The aim is to find which of 12 crystals that contain antimony has a band gap of 0.87 eV, to within 0.06 eV. The band gap is calculated with LDA in Elk, one candidate at a time. The structures used had previously been relaxed with PBEsol. The search is guided by the mean atomic mass, known for all candidates and given below.

\begin{tabular}{lr}
\hline
candidate & mean atomic mass (u) \\
\hline
GaBSbP (P3m1) & 58 \\
Al3Sb2As (I-4m2) & 67 \\
In2SbAs (P3m1) & 107 \\
Al2SbP (R-3m) & 52 \\
CaRu4Sb12 (Im-3) & 112 \\
LiSbS2 (R-3m) & 48 \\
KSbO3 (R-3) & 42 \\
LiAg2Sb (Heusler) & 86 \\
LiSbSe2 (R-3m) & 72 \\
KLi2Sb (Heusler) & 44 \\
KAg2Sb (Heusler) & 94 \\
Al2SbP (R3m) & 52 \\
\hline
\end{tabular}

In earlier results for crystals that contain antimony, a smaller band gap was mostly found where the mean atomic mass was higher. This relation, limited to crystals that contain antimony, is used to select candidates. The search starts with KAg2Sb, which gives 0.00 eV. Since the result falls short of the target, Al3Sb2As is chosen next for its lower mean atomic mass of 67 u. Its value is 0.84 eV. This is the crystal sought, as its value is close enough to 0.87 eV.